We have 12 crystals of space group C2 and want one whose band gap is 0.917 eV, give or take 0.200 eV. We calculate the band gap for one candidate after another with PBE in Quantum ESPRESSO 7.5. Before these calculations, we relax the crystal structures with a different method, PBEsol.

Here is the mean atomic mass for all the candidates, known before we begin:

| candidate | mean atomic mass (u) |
|---|---|
| Zr3Hf3O2 | 105.1 |
| HfTi2O6 | 41.1 |
| ZrHfSn2Se8 | 94.9 |
| V2MnCuTe7 | 101.2 |
| Ti3GeO8 | 28.7 |
| Mg3ZnSi4O12 | 22.1 |
| Li2TaNbO6 | 38.4 |
| Pb2P2S7 | 63.7 |
| Ta2ZnO6 | 58.1 |
| HfTiO4 | 48.4 |
| LaYSi2O7 | 36.0 |
| Hf3Ge3N8 | 61.8 |

If we look at earlier results for crystals of space group C2, a higher mean atomic mass mostly comes with a smaller band gap. We choose the next candidate with that in mind.

The first candidate is HfTiO4, which gives 2.518 eV.

Too high. We move to a higher mean atomic mass and take Pb2P2S7, whose mean atomic mass is 63.7 u. It gives 1.687 eV.

Since we're above the target, we try ZrHfSn2Se8, with its higher mean atomic mass of 94.9 u. It gives 0.896 eV.

That is the one we want, so we stop the search after three runs.